# A search by surface energy among films with (10-10) faces

Among 11 films with (10-10) faces, we look for one that reaches a surface energy of 1.8 J/m², within 0.1 J/m², calculating each candidate with PET-OMat-S in UPET. Earlier calculations provide the following values of the mean nearest-neighbour distance for the candidates.

<table>
<tr><th>candidate</th><th>crystal structure</th><th>film</th><th>mean nearest-neighbour distance (Å)</th></tr>
<tr><td>Sr(10-10)</td><td>hcp</td><td>3.6 Å</td><td>4.26</td></tr>
<tr><td>NbCu(10-10)</td><td>NiAs type</td><td>13.8 Å</td><td>2.42</td></tr>
<tr><td>Ni2Cu7(10-10)</td><td>P-31m</td><td>3.7 Å</td><td>2.42</td></tr>
<tr><td>Hf2TiC3(10-10)</td><td>P-3m1</td><td>8.3 Å</td><td>2.13</td></tr>
<tr><td>Ni2P(10-10)</td><td>P-62m</td><td>5.0 Å</td><td>2.23</td></tr>
<tr><td>Ti2Ga(10-10)</td><td>P6_3/mmc</td><td>7.8 Å</td><td>2.61</td></tr>
<tr><td>GeSn2C(10-10)</td><td>P6_3mc</td><td>16.9 Å</td><td>2.34</td></tr>
<tr><td>CdSe(10-10)</td><td>wurtzite</td><td>15.2 Å</td><td>2.65</td></tr>
<tr><td>YSc2N3(10-10)</td><td>P-3m1</td><td>8.4 Å</td><td>2.11</td></tr>
<tr><td>Zr2HfN3(10-10)</td><td>P-3m1</td><td>8.3 Å</td><td>2.15</td></tr>
<tr><td>TiAl3Ni2(10-10)</td><td>P-3m1</td><td>9.7 Å</td><td>2.48</td></tr>
</table>

Among films with (10-10) faces, a larger mean nearest-neighbour distance mostly goes with a lower surface energy, as earlier results show. The search uses this to choose its candidates. The first candidate, TiAl3Ni2(10-10), gives 1.3 J/m². This is too low, so the next candidate has a smaller mean nearest-neighbour distance: Ni2P(10-10), with 2.23 Å. It gives 1.4 J/m². Too low, so we pick a crystal with a smaller mean nearest-neighbour distance, namely YSc2N3(10-10) at 2.11 Å. It yields 2.7 J/m². Since the value is too high, we choose Zr2HfN3(10-10), with a larger mean nearest-neighbour distance of 2.15 Å. The calculation gives 2.3 J/m². The search ends here without a match. The results so far, together with the rule that guides the search, place the wanted crystal at a mean nearest-neighbour distance between 2.15 Å and 2.23 Å, but none of the untried candidates falls in that range. The closest result is that of Ni2P(10-10), at 1.4 J/m².